The search seeks, among 11 films with (100) faces, one with a minimum direct gap of 1.194 eV to within 0.100 eV, calculating each candidate in turn with PBEsol in VASP 6.6.1. From earlier calculations, the candidates have the following mean nearest-neighbour distances.

| candidate | crystal structure | film | mean nearest-neighbour distance (Å) |
|---|---|---|---|
| GaIn4P5(100) | Imm2 | 4.1 Å | 2.412 |
| MgPbO2(100) | P4/nmm | 4.0 Å | 2.090 |
| TiSiO4(100) | Cmmm | 6.2 Å | 1.754 |
| Al2Ga3Sb4As(100) | Imm2 | 8.6 Å | 2.589 |
| Mg3ZnSn2O6(100) | – | 13 Å, Sn at the surface | 2.087 |
| HfO2(100) | rutile | 12.0 Å | 2.014 |
| Sn4PbSe5(100) | I4/mmm | 4.2 Å | 2.760 |
| Al2BAsP2(100) | Imm2 | 9.2 Å | 2.110 |
| IrSbTe(100) | Pca2_1 | 12.8 Å | 2.591 |
| YSc2InN4(100) | I-4m2 | 4.6 Å | 2.170 |
| Si2CN4(100) | Aea2 | 11.0 Å | 1.483 |

For films with (100) faces, earlier results indicate that the minimum direct gap mostly falls as the mean nearest-neighbour distance rises: a larger mean nearest-neighbour distance usually means a smaller minimum direct gap. This informs the selection.

Starting with TiSiO4(100), the result is 3.455 eV.

The value is too high. Al2Ga3Sb4As(100) is calculated next, because its mean nearest-neighbour distance of 2.589 Å is larger. The result is 0.469 eV.

A straight line through the last two results puts the target at a mean nearest-neighbour distance of about 2.386 Å. Of those left, GaIn4P5(100) comes nearest (2.412 Å) and gives 1.699 eV.

No untried candidate has a mean nearest-neighbour distance between 2.412 Å and 2.589 Å, the interval in which the sought crystal is expected to lie according to the results so far and the rule guiding the search. The search therefore closed with GaIn4P5(100) as the closest case, at 1.699 eV.